For 11 crystals that contain selenium, a band gap of 1.16 eV is sought, within 0.08 eV. One candidate at a time is calculated, using vdW-DF-cx in SIESTA. The crystal structures were relaxed beforehand with r2SCAN. This is a different method. The mean atomic mass of each candidate is available beforehand. It is shown here.

| candidate | structure | mean atomic mass (u) |
|---|---|---|
| Sc2PbB2Se7 | R32 | 73 |
| Cd7Te3Se3S | Cm | 103 |
| Mg2Cd2HgTe2Se3 | P1 | 97 |
| Ni4WMo3Se16 | C2 | 82 |
| ZnCd2SeS2 | I-4m2 | 72 |
| Mg2Zn3SeS4 | I-4m2 | 45 |
| Mg2Cd2HgTe3Se2 | C2 | 101 |
| Pb7Te3Se3S | Cm | 150 |
| Ge7Te3Se3S | Cm | 83 |
| Mg2Cd2HgTeSe4 | C2 | 92 |
| Mg2Cd2HgSe5 | C2 | 87 |

Among crystals that contain selenium, a higher mean atomic mass has mostly been found together with a smaller band gap. The choice of candidates is guided by this. First, Cd7Te3Se3S is calculated. The result is 0.00 eV. Too low a value is found. Next comes ZnCd2SeS2, whose mean atomic mass is lower, at 72 u. The result is 1.11 eV. This is the crystal that was looked for, and the search ends.